Calculations with PBEsol in GPAW are used to find the strain along [111] under uniaxial stress at which LaAs (rock salt) has a volume per atom of 28.66 Å³, within 0.01 Å³. Runs are restricted to -0.5, 0, +0.5 and +1 %.

The search is started at 0 %, where 28.55 Å³ is obtained.

The value obtained so far is too low. Since stretching a crystal usually gives it more volume, +1 % was run next, and 28.65 Å³ was obtained. This is within the tolerance, and the search ends after two runs.